This search goes through 10 crystals of space group I-4m2 to find one whose minimum optical phonon frequency is 259.5 cm⁻¹, within 4.0 cm⁻¹. Candidates are run one at a time with PBEsol in Quantum ESPRESSO. The following table gives the bulk modulus for each candidate, as obtained in earlier calculations.

\begin{tabular}{lr}
\hline
candidate & bulk modulus (GPa) \\
\hline
B3AsN2 & 255.4 \\
AlIn4Sb5 & 44.7 \\
Al2GaSb2As & 59.0 \\
Al3As2N & 95.1 \\
SiGe9 & 70.0 \\
Al3SbAs2 & 65.0 \\
YSc2InN4 & 188.1 \\
GaIn2Sb3 & 45.7 \\
MgZn2Se2S & 62.7 \\
AlIn2As3 & 61.1 \\
\hline
\end{tabular}

Among crystals of space group I-4m2, a higher bulk modulus has mostly gone with a higher minimum optical phonon frequency in earlier results, and the search uses this to choose the next candidate. We start with GaIn2Sb3, which gives 36.7 cm⁻¹. That is too low, so the next candidate has a higher bulk modulus: B3AsN2, with 255.4 GPa. It gives 257.1 cm⁻¹. This is the crystal the search was looking for.